## Screening of crystals that contain sulfur for a target Debye temperature

It is to be found which of 12 crystals that contain sulfur reaches a Debye temperature of 396.0 K to within 10.0 K. For this, PET-OMAD-S calculations in UPET are run on one candidate at a time. For each candidate, the volume per atom has been determined in earlier calculations. These values are collected in the table below.

| candidate | volume per atom (Å³) |
|---|---|
| Ti5Se3S (Cm) | 17.15 |
| GeSn2Se2S (P3m1) | 23.91 |
| HfTiS4 (Pc) | 18.48 |
| Y3PbS4 (Pm-3m) | 21.69 |
| Li8SeS3 (Pm-3m) | 15.65 |
| SnPb3Se2S2 (Pmmm) | 26.59 |
| Hg4Te2SeS (P3m1) | 30.75 |
| K2Bi4S7 (C2/c) | 28.31 |
| Cu3AgGe2S6 (P1) | 18.78 |
| Zn4BeS5 (I-4m2) | 18.15 |
| CdHgSeS (P3m1) | 26.70 |
| BaS3 (P-42_1m) | 23.83 |

In choosing candidates, use is made of earlier results for crystals that contain sulfur, in which a lower Debye temperature was mostly found where the volume per atom was larger. A first calculation was made for BaS3, giving 277.7 K. The value is too low. The search moves to a smaller volume per atom. For Cu3AgGe2S6, with 18.78 Å³, the result is 288.0 K. To bring the result up, a candidate with a smaller volume per atom is needed. The next calculation is for Li8SeS3, with a volume per atom of 15.65 Å³, and gives 500.9 K. From a straight line through the last two points, the target is expected at a volume per atom of about 17.19 Å³. The run was made for Ti5Se3S, whose volume per atom of 17.15 Å³ is closest, giving 392.0 K. This crystal is therefore taken to be the one sought, and the search is concluded after four runs.